For 10 crystals of three elements, the mean nearest-neighbour distance is not yet known. The crystal that reaches 3.147 Å, within 0.040 Å, is located by calculating the candidates successively with LDA in GPAW.

Each candidate is listed below with its mean atomic mass, a quantity already known:

```
candidate,structure,mean atomic mass (u)
B4AsP3,Cm,26.4
TaAgO3,R-3c,67.4
Si3Ge4C,Pm,48.3
Bi2SbTe3,P-3m1,153.8
Ta4Al11Pt,C222,76.0
WMoS4,Pmn2_1,68.0
Al5CuSe8,F-43m,59.3
NaYF4,R-3m,31.3
TaBeSi,P6_3/mmc,72.7
TlBiTe2,R-3m,167.1
```

For crystals of three elements, previous results indicate that the mean nearest-neighbour distance is mostly larger where the mean atomic mass is higher. The choice of the next candidate is based on this trend.

NaYF4 is calculated first and gives 2.210 Å. This is too low, so a crystal with a higher mean atomic mass is taken next: Bi2SbTe3, whose mean atomic mass is 153.8 u. It gives 3.135 Å. This value agrees with the target of 3.147 Å within the tolerance, so this crystal is the one sought.